The aim is to find the biaxial strain in the (0001) plane at which the strain normal to the plane of CuAu3Sn4 (P-3m1) reaches -0.84 %, within 0.10 %. This is determined by calculations with PBE in VASP 6.6.1. No settings other than -2, -1, +1 and +2 % are accessible in the calculations.

The first setting tested was +1 %, giving -0.61 %. It is known that a crystal that is stretched in a plane usually gets thinner across it. Because the current value is too high, +2 % was chosen next, and it yielded -1.16 %. No setting meets the target. The target of -0.84 % lies between the results for the neighbouring settings +1 % and +2 %, but neither is within the tolerance. The closest result, -0.61 %, was obtained with +1 %. Linear interpolation between the two results reaches the target at about +1.4 %.